Among 11 crystals that contain aluminium, I looked for one with a band gap of 5.06 eV within 0.20 eV, calculating the band gap with r2SCAN+rVV10 in VASP 6.6.1 for one candidate at a time. The crystal structures were relaxed beforehand with LDA. For all candidates the mean atomic mass is available beforehand. I list it in the following table.

| candidate | structure | mean atomic mass (u) |
|---|---|---|
| LuYAl2O6 | I-42m | 41.38 |
| AlN | NiAs type | 20.49 |
| Sc7AlN8 | Cmmm | 28.36 |
| La2ScAlO6 | P4/mmm | 44.58 |
| Ti4TaNb2Al9 | Pmmm | 50.07 |
| GaAlAs2 | R3m | 61.64 |
| Ti4TaNbAl9Mo | Pmmm | 50.26 |
| Sc3Al2N5 | Immm | 25.89 |
| AlGa3P4 | Cm | 45.01 |
| Mg2Sc2AlGaO8 | Pm | 25.94 |
| LuScAl2O6 | I-42m | 36.99 |

Among crystals that contain aluminium, a higher mean atomic mass has in earlier calculations mostly gone together with a smaller band gap, and I relied on this to choose the next candidate.

I started the search with Ti4TaNbAl9Mo, whose band gap came out as 0.00 eV.

The value falls short of the target. I therefore chose a candidate with a lower mean atomic mass, namely AlN (NiAs type) (20.49 u), and obtained 5.75 eV.

Drawing a straight line through the two most recent points, I expect the target at a mean atomic mass of roughly 24.06 u. I therefore calculated Sc3Al2N5, whose mean atomic mass of 25.89 u is the closest left, and obtained 0.88 eV.

The search did not yield a crystal with the target value of 5.06 eV. From the trend in my results and the rule I followed, the mean atomic mass of such a crystal should lie between 20.49 u and 25.89 u, but no candidate that I have not yet computed falls there. The closest was AlN (NiAs type), with 5.75 eV.